Aim: to find which of 11 crystals that contain indium has a formation energy of -0.40 eV/atom, within 0.02 eV/atom. The formation energy is calculated with PBE in CP2K, one candidate at a time.

The candidates and their mean nearest-neighbour distance, as obtained in earlier calculations, are set out below.

\begin{tabular}{lrr}
\hline
candidate & structure & mean nearest-neighbour distance (Å) \\
\hline
AlGaIn2N4 & P3m1 & 2.0146 \\
GaIn2As3 & Imm2 & 2.5652 \\
AlGaIn2As3P & R3m & 2.5256 \\
YAlIn2N4 & P3m1 & 2.0914 \\
InSb & Pmmn & 3.0781 \\
AlIn3N4 & R3m & 2.0777 \\
AlIn3Sb4 & Amm2 & 2.7952 \\
In5Ag4Au2Sn & Cm & 2.8864 \\
MnCr3GaIn & P4mm & 2.4938 \\
Al2GaIn3N6 & P31m & 1.9809 \\
In2Bi & cubic Laves & 3.3487 \\
\hline
\end{tabular}

For crystals that contain indium, previous results show that the formation energy is mostly higher where the mean nearest-neighbour distance is larger. The next candidate is chosen with this in mind.

1. The calculation of MnCr3GaIn, as first candidate, yields 0.16 eV/atom.
2. This is too high, so a crystal with a smaller mean nearest-neighbour distance is taken next: Al2GaIn3N6, with 1.9809 Å. It gives -0.41 eV/atom.

This crystal is therefore the one sought, and no further candidates are examined.